The aim is to find the pressure that gives Li4NbO4 (I4/m) a change in volume per atom of -14.05 %, to within 0.50 %. We run calculations with PET-OMAD-S in UPET to find it. Only the following settings are possible for the runs: 4, 8, 12 and 16 GPa.

At 4 GPa, the first run gives -4.62 %. The search started at one end of the range, and the result was too high. That leaves only the settings on one side. I chose 8 GPa for the next run. The result was -8.26 %.

A linear estimate from the last two runs gives about 14.4 GPa. The closest setting we have is 16 GPa. The run there gives -13.92 %. So the target of -14.05 % is met within the tolerance. It took three runs.